Using SIESTA 5.4.2 and LDA, the maximum zone-centre phonon frequency without LO shift of 10 crystals that contain silver is calculated candidate by candidate until one reaches 504 cm⁻¹ within 20 cm⁻¹.

Here are the candidates together with their mean nearest-neighbour distance, taken from earlier calculations.

| candidate | mean nearest-neighbour distance (Å) |
|---|---|
| AgPt3 (Cu3Au type) | 2.77 |
| CuAgCl2 (P3m1) | 2.30 |
| AgGeB (P6_3/mmc) | 2.31 |
| LiAgPtSn (F-43m) | 2.75 |
| ZrZnAg2 (Heusler) | 2.78 |
| YAgO2 (R-3m) | 2.08 |
| LiAl2AgTe4 (I-4) | 2.64 |
| InAg3 (Pmm2) | 2.85 |
| CuAgN (P-6m2) | 1.96 |
| TaAgO3 (cubic perovskite) | 2.12 |

To guide the choice, we use a trend from earlier results for crystals that contain silver: those with a larger mean nearest-neighbour distance mostly have a lower maximum zone-centre phonon frequency without LO shift. The first candidate is InAg3, whose maximum zone-centre phonon frequency without LO shift comes out as 188 cm⁻¹. As the value falls short of the target, the next candidate should have a smaller mean nearest-neighbour distance. This is AgGeB, at 2.31 Å, which gives 696 cm⁻¹. To bring the value down, LiAl2AgTe4 is calculated (mean nearest-neighbour distance 2.64 Å, larger): 344 cm⁻¹. In this exercise the search finds no crystal. The results so far, read with the guiding rule, narrow the mean nearest-neighbour distance of the wanted crystal to the range from 2.31 Å to 2.64 Å. No untried candidate has a value in that range. The best result, 344 cm⁻¹, belongs to LiAl2AgTe4.